I was looking for one among 15 crystals of space group Cmc2_1 with a minimum direct gap of 2.558 eV, to within 0.200 eV. Each candidate was calculated in turn in VASP using LDA. The table below lists the mean nearest-neighbour distance of each candidate, taken from earlier calculations.

| candidate | mean nearest-neighbour distance (Å) |
|---|---|
| Si3GeC2 | 1.981 |
| LuTaO4 | 1.981 |
| Ba2YGaTe5 | 2.908 |
| Si2N2O | 1.662 |
| GaInTe3 | 2.660 |
| CsHgSbSe3 | 2.776 |
| MgZn2O3 | 1.949 |
| LaTaO4 | 2.008 |
| Ba2InSbSe5 | 2.761 |
| LiSi2N3 | 1.761 |
| GaInS3 | 2.315 |
| LaSbO4 | 2.028 |
| K2Se3 | 2.741 |
| Li2SiO3 | 1.708 |
| GaInO3 | 1.908 |

Among crystals of space group Cmc2_1, earlier results showed mean nearest-neighbour distance and minimum direct gap mostly moving in opposite directions: a larger mean nearest-neighbour distance usually meant a smaller minimum direct gap. This guided the choice. My first pick was LaTaO4, with a result of 3.275 eV. Too high, so I moved to a larger mean nearest-neighbour distance and tried GaInS3, whose mean nearest-neighbour distance is 2.315 Å. The result was 1.796 eV. From a linear estimate based on the last two results, the target corresponded to a mean nearest-neighbour distance of roughly 2.157 Å. The closest remaining candidate was LaSbO4, at 2.028 Å, which gave 2.628 eV. The result was within the tolerance, so the search among the crystals ended here after three runs.